One at a time, candidates from 12 crystals that contain rhodium are calculated with PBE in Quantum ESPRESSO until one shows a volume per atom of 10.927 Å³, within 0.200 Å³. Below, each candidate is listed with its mean atomic mass, which is already known.

| candidate | structure | mean atomic mass (u) |
|---|---|---|
| Co3Rh | R-3m | 69.9 |
| Al4RhIr3 | Im-3m | 98.4 |
| CoRh | P4/mmm | 80.9 |
| CoRh | P-3m1 | 80.9 |
| Co2RhIr | Pmm2 | 103.2 |
| Rh6WMo | P-6m2 | 112.2 |
| CuPd2Rh3 | P-62m | 97.5 |
| ZnRh2Ge3 | Fmm2 | 81.5 |
| FeNi2Rh | P3m1 | 69.0 |
| Pt2RhIrO8 | Immm | 67.8 |
| AuRhGe2 | Pmn2_1 | 111.3 |
| LiRhO2 | Fd-3m | 35.5 |

Earlier results for crystals that contain rhodium show that those with a higher mean atomic mass mostly have a larger volume per atom. This relation guides the choice among the candidates.

The calculation for the first candidate, Co2RhIr, yields 12.745 Å³. Too high a result calls for a lower mean atomic mass. The choice falls on ZnRh2Ge3, whose mean atomic mass is 81.5 u, and it gives 15.994 Å³. The rule of thumb fails for ZnRh2Ge3, whose result lies further from the target. Other things besides the mean atomic mass matter, and the search continues. Since the value is too high, LiRhO2 is chosen next for its lower mean atomic mass of 35.5 u. It yields 9.859 Å³. The value falls short of the target, so the search moves to a higher mean atomic mass, taking Pt2RhIrO8 (67.8 u). Its result is 11.048 Å³. It is thus the crystal that was looked for.